At which biaxial strain in the (001) plane does the volume per atom of TiSiO4 (I-4) equal 20.02 Å³, within 0.02 Å³? Calculations with rigid-ion Morse in LAMMPS settle it. Only -1, 0, +1 and +2 % can be used. Other settings are not available for runs.

First run: at -1 %, the value is 19.90 Å³.

The value so far is too low. It is known that stretching a crystal usually gives it more volume. The next setting is therefore +1 %. It gives 20.12 Å³.

A straight line through the last two runs reaches the target at about +0.1 %. The nearest available setting is 0 %. It gives 20.02 Å³.

This is within the tolerance. The search ends.